Using PET-OMat-S+D3(BJ) in UPET 0.3.1, the density is calculated candidate by candidate until one of the 12 crystals of two elements comes within 0.20 g/cm³ of 6.17 g/cm³.

The mean atomic mass is already known for every candidate and is listed below.

| candidate | structure | mean atomic mass (u) |
|---|---|---|
| ZnSe | wurtzite | 72.2 |
| Ge3N4 | P31c | 39.1 |
| SnO2 | P4_2/mnm | 50.2 |
| KBr | rock salt | 59.5 |
| HgTe | P3_221 | 164.1 |
| MgO | zinc blende | 20.2 |
| SnF4 | C2/c | 38.9 |
| InAs | Pa-3 | 94.9 |
| RbBr | CsCl type | 82.7 |
| RuAs2 | Pnnm | 83.6 |
| SiC3 | P-6m2 | 16.0 |
| Sc2O3 | R3m | 27.6 |

The choice of candidates follows a pattern seen in earlier results for crystals of two elements: a higher mean atomic mass mostly comes with a higher density.

1. The first candidate is RbBr, and its density comes out as 3.96 g/cm³.
2. With the result too low, InAs follows, having a higher mean atomic mass of 94.9 u. It gives 6.10 g/cm³.

This crystal is the one that was looked for, found after two runs.